At which strain along [111] under uniaxial stress does the uniaxial stress of WO3 (ReO3 type) come to -3.48 GPa, within 0.40 GPa? Calculations with PBE, carried out in GPAW, are used to answer this. Only the settings -2.4, -1.2, +1.2 and +2.4 % are available for the runs.

The search begins at +1.2 %, where the result is 2.29 GPa. With the value too high, the choice of the next setting follows from physics: more stretching needs more tensile stress. The run at -2.4 % gives -4.42 GPa. The target lies between the results at -2.4 % and +1.2 %, so the next run is made at -1.2 %, which lies between them. It gives -2.24 GPa. Neither -2.4 % nor -1.2 % gives a result within the tolerance, although the target of -3.48 GPa lies between them and they are neighbours among the available settings. The nearer one is -2.4 %, with -4.42 GPa. By linear interpolation, the target would be reached at about -1.9 %.